### Biaxial strain in the (0001) plane as a control on the mean nearest-neighbour distance of MoSeS (P-6m2)

The aim here is to find the biaxial strain in the (0001) plane at which MoSeS (P-6m2) attains a mean nearest-neighbour distance of 2.475 Å, to within 0.001 Å. The mean nearest-neighbour distance is computed with PBE+D3(BJ) in VASP. Calculations are available only at the following settings: -0.8, 0, +0.8 and +1.6 %.

We begin at 0 %, where the calculation yields 2.464 Å.
The current value is too low, and the physics offers a clear guide here: stretching a crystal usually moves its atoms apart. Following this, the search turns to +1.6 %, where the value is 2.475 Å.
That result is close enough to the target, so no further runs are needed. In total the search took two runs.